Crystals that contain manganese with a prescribed net spin moment per atom

Among 11 crystals that contain manganese, the one sought has a net spin moment per atom of 0.35 μB, allowing 0.07 μB. Its net spin moment per atom is obtained candidate by candidate with r2SCAN in the unnamed plane-wave code. All structures were first relaxed with PBE. The table lists the density of states near the Fermi level for each candidate, known from earlier calculations.

```
candidate    structure  DOS within 0.2 eV of the Fermi level (states/eV per atom)
Mn3Co2Ni        P4/mmm                                                      0.586
MnFe6             C2/m                                                      0.725
MnAl2Ag         P4/mmm                                                      0.361
MnPd              R-3m                                                      0.620
Mn3Fe3Sn2        P-6m2                                                      0.816
MnFeGe2           P2_1                                                      0.508
Mn2WB4            Immm                                                      0.291
MnFeCo2Ni4        Pmm2                                                      0.679
MnAl2Cu         P4/mmm                                                      0.383
Mn2In2N3Cl3      P-6m2                                                      0.129
MnAl2B6           R-3m                                                      0.225
```

In earlier results for crystals that contain manganese, crystals whose density of states near the Fermi level is higher mostly had a larger net spin moment per atom. The search follows this rule within the family. MnAl2Ag comes first. Its net spin moment per atom is 0.67 μB. Too high a value calls for a lower density of states near the Fermi level. The candidate Mn2WB4, with 0.291 states/eV per atom, is calculated next and gives 0.59 μB. With the result too high, MnAl2B6 is chosen for its lower density of states near the Fermi level of 0.225 states/eV per atom. It returns 0.34 μB. That value meets the target of 0.35 μB, so this crystal is the one looked for.